What biaxial strain in the (001) plane brings the mean nearest-neighbour distance of Ta2VC3 (I4/mmm) to 2.129 Å? We accept anything within 0.001 Å and find it with PBEsol calculations in VASP 6.6.1. The list of possible settings is short: -0.75, 0, +0.75 and +1.5 %. Nothing outside that list can be run.

The first run is at 0 %, and it gives 2.134 Å. The result is too high, and we need a second point to know which way to move. At +0.75 % we get 2.129 Å. This result is close enough to the target of 2.129 Å, which ends the search.